Screening crystals of four elements by minimum direct gap

This search asks which of 10 crystals of four elements has a minimum direct gap of 2.77 eV to within 0.07 eV. Candidates are calculated one by one with PBE, using VASP.

From earlier calculations, the candidates have the following formation energies.

```
candidate    structure  formation energy (eV/atom)
Zr2HfTiO8         Amm2                      -3.295
AlAgSeS     I2_12_12_1                      -0.687
MgPb2TeSe2        Immm                      -0.659
ZnCdGe2O4           Pm                      -1.077
HfSn2Pb3O9      P4/mmm                      -1.758
Zn5BeTeS5         P3m1                      -0.735
Al6GaBN8         P-42m                      -1.147
Ca2NbAlO6       P4/mmm                      -2.944
HfTi2Pb3O9      P4/mmm                      -2.376
LiMg6GaO8       P4/mmm                      -2.509
```

For crystals of four elements, earlier results suggest that as the formation energy rises, the minimum direct gap tends to fall. That helps in choosing which candidate to try.

1. We start with AlAgSeS, which gives 1.51 eV.
2. The result is below the target. Next is HfTi2Pb3O9, with a lower formation energy of -2.376 eV/atom, which gives 1.65 eV.
3. That falls short. A crystal with a lower formation energy is next, namely Zr2HfTiO8 at -3.295 eV/atom, giving 2.87 eV.
4. A straight line through the last two results puts the target at a formation energy of about -3.220 eV/atom. Of the crystals left, Ca2NbAlO6 comes nearest, at -2.944 eV/atom, and gives 1.72 eV.

We did not find the crystal we were looking for. The results and the guiding rule narrow the formation energy down to the range from -3.295 eV/atom to -2.944 eV/atom, yet no untried candidate on our list sits inside it. Of everything computed, Zr2HfTiO8's value of 2.87 eV came closest.